## Finding the biaxial strain in the (001) plane that gives AlGaO3 (C2/m) a chosen band gap

Target: a band gap of 3.208 eV for AlGaO3 (C2/m), within 0.010 eV, reached by adjusting the biaxial strain in the (001) plane. Method: PBEsol+D3(BJ), in SIESTA 5.4.2. Lattice and atomic positions were taken from an earlier relaxation carried out with PBEsol. Calculations are available only at the following settings: -0.75, 0, +0.75 and +1.5 %.

At −0.75 %, the starting point, the calculation gives 3.289 eV. The value obtained at the extreme setting used first is too high. This leaves only the settings on one side to be examined, beginning with +0.75 %, for which the calculation gives 3.122 eV. A straight line through the last two runs reaches the target at about −0.02 %. The nearest available setting is 0 %, which gives 3.208 eV. The target is reached at 0 %, where the calculation gives 3.208 eV. In all, three runs were made.